Here's the question: at which thickness of a film with (110) faces does the mean nearest-neighbour distance of ZnO (zinc blende) reach 1.913 Å, to within 0.001 Å? We answer it with rigid-ion Morse calculations in LAMMPS. Before guessing, remember that the setting can only be 4.9, 6.5, 8.2 and 9.8 Å, because those are the runs we are able to do.

We start at 4.9 Å and get 1.909 Å.
Look at where we started: an end of the range, and the value was already too low. Only one direction is left, so we go to 6.5 Å, which gives 1.913 Å.
Close enough to 1.913 Å, and the search ends after two runs.